## Setting the minimum direct gap of Sr2ZrSnO6 (P4/mmm) by adjusting the pressure

Target: a minimum direct gap of 3.04 eV for Sr2ZrSnO6 (P4/mmm), within 0.03 eV. The pressure is varied in PBE runs with GPAW. The only available settings are 0, 3, 6 and 9 GPa.

The first run, at 0 GPa, gives 2.84 eV. The opening run took the outermost setting and fell short of the target. This leaves a single direction open. Moving to 3 GPa gives 3.02 eV. The target, 3.04 eV, is reached within tolerance, so the search ends here after two runs.